### The in-plane stress of KMgAs (P4/nmm) as a function of biaxial strain in the (100) plane

Calculations with PBE in VASP are used to find the biaxial strain in the (100) plane at which the in-plane stress of KMgAs (P4/nmm) comes to 1.5 GPa, to within 0.2 GPa. Calculations are available only at -3, -1.5, +1.5 and +3 %.

At -3 %, the starting point, the calculation gives -2.2 GPa.
So far the result is too low. It is known that more stretching needs more tensile stress. The search therefore moves to +1.5 %, and the result there is 0.9 GPa.
A linear estimate from the last two runs places the target at about +2.4 %. The run is made at +3 %, the nearest available setting, and gives 1.6 GPa.
This is within the tolerance of the target, and the search ends here.